This run series determines the biaxial strain in the (001) plane at which the density of Zr3HfO8 (P-4m2) reaches 7.01 g/cm³, within 0.01 g/cm³. Each run is a PBE calculation in ABINIT 10.8.3. The available settings are limited to -0.8, 0, +0.8 and +1.6 %.

At +0.8 %, the first run gives 6.92 g/cm³.
The current value is too low. It is known that stretching a crystal usually lowers its density. The search therefore moves to -0.8 %, which gives 7.10 g/cm³.
A straight line through the last two runs reaches the target at about 0.00 %. The nearest available setting is 0 %. The run at 0 % gives 7.01 g/cm³.
The result is close enough to the target. The search finishes after three runs.